The question addressed here is which pressure brings the lattice parameter a of Li2Mn3GaO8 (R-3m) to 5.6361 Å, to within 0.0080 Å, and it is answered by a series of PBEsol calculations with VASP. The setup permits computations at 0, 4, 8, 12 and 16 GPa, and no further settings are included in the series.

At 0 GPa, the starting point of the search, the result is 5.6847 Å.

As the current result is too high and pressure usually shortens the lattice parameters, the search continues on the side this indicates, with 4 GPa. That run gives 5.6363 Å. The target of 5.6361 Å is thus met within the tolerance, which concludes the search.